Which of 10 crystals of four elements reaches a maximum zone-centre phonon frequency without LO shift of 720.24 cm⁻¹, within 20.00 cm⁻¹? Each candidate is calculated in turn with PBEsol in the unnamed code. The mean atomic mass of each candidate is already known and is listed below.

```
candidate    structure  mean atomic mass (u)
SrCu2SiS4        I-42m                 46.38
Ba2Ti3SnO9      P4/mmm                 45.40
HfTaVC3           Imm2                 74.40
CrFeCoGe         F-43m                 59.85
Ti2TaNbRu4      P4/mmm                 96.73
TiAlCuRh          P4mm                 60.33
KScSn2O6        P4/mmm                 41.75
Sr2FePbO6         I4/m                 53.43
Mg2ZnCd2Te5        R3m                 97.68
TaWMo2N4          Pmm2                 76.59
```

For crystals of four elements, earlier results show that a higher mean atomic mass mostly goes with a lower maximum zone-centre phonon frequency without LO shift, and this guides the choice.

The calculation for Sr2FePbO6, taken first, yields 557.43 cm⁻¹. Since the result is too low, KScSn2O6 is taken next, with its lower mean atomic mass of 41.75 u. It gives 818.74 cm⁻¹. Drawn through the last two results, a straight line meets the target at a mean atomic mass of about 46.15 u. Nearest among those left is SrCu2SiS4, at 46.38 u. It yields 514.58 cm⁻¹. A straight line through the two latest results suggests a mean atomic mass near 43.25 u. The remaining crystal closest to it is Ba2Ti3SnO9 (45.40 u), with a result of 717.61 cm⁻¹. The crystal sought is thus found, its value meeting the target of 720.24 cm⁻¹ within the tolerance.